At what biaxial strain in the (001) plane does the volume per atom of SnO2 (rutile) reach 11.973 Å³, to within 0.030 Å³? We answer this with PBEsol calculations in VASP. Since calculations could be done at -1.6, -0.8, 0, +0.8 and +1.6 % only, the question must be answered among these values.

A first calculation at 0 % yields 12.214 Å³.

The value so far is too high. Since stretching a crystal usually gives it more volume, the next setting to try is −1.6 %, which gives 11.970 Å³. That is close enough to 11.973 Å³, and the search stops after two runs.